At which pressure does the density of In3Au3Sb2N2 (P4mm) reach 9.96 g/cm³, within 0.01 g/cm³? Calculations with PBEsol in VASP answer this. Only the values 0, 0.5, 1 and 2 GPa can be sampled in the calculations.

The starting point is 0.5 GPa. It gives 10.03 g/cm³. The value is too high at this point. We moved to 0 GPa, since pressure raises the density. The new value is 9.96 g/cm³. This result lies close enough to the target of 9.96 g/cm³. The search stops after two runs.